Our goal is a crystal with a band gap of 2.35 eV, allowing 0.09 eV either way. There are 12 crystals that contain aluminium to choose from, and each calculation, done with PBE in CP2K, covers one of them. Keep in mind that the geometries come from an earlier relaxation with PBEsol. The candidates and their known mean atomic mass are as follows.

```
candidate    structure  mean atomic mass (u)
Al4CoNiPt2      P4/mmm                 76.96
Al2SbAs           P3m1                 62.66
Sc3AlBN5            Cm                 24.27
LiAl2Hg2        P4/nmm                 92.42
Al4Cu3Pt        P4/mmm                 61.71
Nb3Al7Ni2         Fmmm                 48.75
BaHfAl2O6          R32                 46.58
AlGa2In2As5       Imm2                 77.07
BaAlSiH           P3m1                 48.35
AlGaHgS4            P2                 60.79
AlGaSe3             Cm                 66.72
Al4CuIr         P4/mmm                 60.62
```

Earlier results for crystals that contain aluminium show that those with a higher mean atomic mass mostly have a smaller band gap. We use this to guide the choice.

The first candidate is Al4CuIr. Its band gap comes out as 0.00 eV.

Since the result is too low, BaHfAl2O6 comes next. Its mean atomic mass of 46.58 u is lower. The calculation gives 3.29 eV.

Using a linear estimate through the last two points, we aim for a mean atomic mass of about 50.59 u. That leads us to Nb3Al7Ni2, with 48.75 u, and the result is 0.00 eV.

This is too low, so a crystal with a lower mean atomic mass is chosen next: BaAlSiH, with a mean atomic mass of 48.35 u. It gives 0.78 eV.

At this point the exercise has a clear outcome. Following the rule, the wanted crystal should have a mean atomic mass from 46.58 u to 48.35 u, but no untried candidate lies in that interval. Of the crystals we did compute, BaHfAl2O6 came nearest, with 3.29 eV. In all, the search took four runs.